We seek the share of Nb replaced by W for which the volume per atom of NbC (rock salt) equals 10.272 Å³ within 0.040 Å³. The calculations are done with PBEsol using VASP. Calculations could be carried out at 0, 25, 50, 75 and 100 % and at no other settings.

The starting point is 25 %. It gives 10.790 Å³. The value is too high. A single run cannot show the trend, so we also run at 75 %. That gives 10.425 Å³. The last two runs suggest, on a straight line, a setting of about 96 %. The closest available choice is 100 %, which gives 10.288 Å³. The result falls within the tolerance. In total, the search took three runs.

For reference, every run from this screening is given below. The rows follow the order of execution.

| share replaced (%) | volume per atom (Å³) |
|---|---|
| 25 | 10.790 |
| 75 | 10.425 |
| 100 | 10.288 |